We want to find the biaxial strain in the (0001) plane at which EuPbS2 (R-3m) has a volume per atom of 26.1 Å³, give or take 0.1 Å³. To find it, we run PBE in VASP 6.6.1. The set of possible runs is limited to -4.5, -3, -1.5 and 0 %.

So first we try -4.5 %. That gives 25.2 Å³.

The current value is too low. It is known that stretching a crystal usually gives it more volume. Following that, the next setting is -1.5 %, with a result of 26.1 Å³. This result is within the tolerance, which ends the search.